At which share of Br replaced by Cl does the mean nearest-neighbour distance of BeBr2 (Ibam) reach 2.19 Å, within 0.01 Å? Calculations with r2SCAN+D3(BJ) in GPAW answer this. Only the settings 0, 25, 50, 75 and 100 % are available for calculation.

The first run, at 25 %, gives 2.11 Å. We are below the target but cannot yet tell which way to move, so the next run uses 50 % and returns 2.08 Å. The last step went the wrong way, so we try 0 %, on the other side. It gives 2.19 Å. This one is within the tolerance, and the search finishes.